Search among 17 crystals that contain sulfur for a formation energy of −0.5169 eV/atom, within 0.0200 eV/atom. Each formation energy is calculated separately, with revPBE in SIESTA.

The mean atomic mass of each candidate is already known:

| candidate | structure | mean atomic mass (u) |
|---|---|---|
| CdHgSeS | Pmm2 | 106.0 |
| Zn2SeS | P-6m2 | 60.4 |
| Pb2SeS | Pmm2 | 131.4 |
| RuS2 | Pnnm | 55.1 |
| ZnS | wurtzite | 48.7 |
| Ta3VS10 | Pm | 65.3 |
| Zn2Cd4TeS5 | P3m1 | 72.4 |
| In4TeSe2S | Cm | 97.1 |
| KScTeS | Pmm2 | 60.9 |
| Ta3NbS10 | Pmm2 | 68.3 |
| Na2Li2SeS3 | P3m1 | 29.4 |
| Cd2SeS | P-6m2 | 84.0 |
| Sn3TeSeS | Imm2 | 99.1 |
| CdZnS2 | P3m1 | 60.5 |
| Zn6TeS5 | P3m1 | 56.7 |
| Cd4TeSeS2 | Cm | 90.0 |
| Ge3TeSeS | Imm2 | 76.1 |

The choice rests on earlier results for crystals that contain sulfur. In these, the mean atomic mass and the formation energy mostly rise together. ZnS is calculated first. It gives −0.7279 eV/atom. The result is below the target. So the next pick is Ta3NbS10, with a higher mean atomic mass of 68.3 u. It gives −0.6998 eV/atom. Since the result is too low, the next candidate has a higher mean atomic mass. This is Cd2SeS, with 84.0 u. Its result: −0.5244 eV/atom. The tolerance is met, so this is the crystal we wanted.